Here the transverse strain of Ni2Pt2Si3Ge (Pm) should come out at -0.46 %, within 0.05 %. The unknown is the strain along [100] under uniaxial stress. We search for it with PBE runs in VASP. Runs are only possible at -1.5, -0.75, +0.75 and +1.5 %.

At -0.75 %, the starting point, the value is 0.25 %. The current value is too high. It is known that a crystal that is stretched in one direction usually shrinks across it. This points towards +1.5 %, which gives -0.49 %. The target is met, so the search finishes.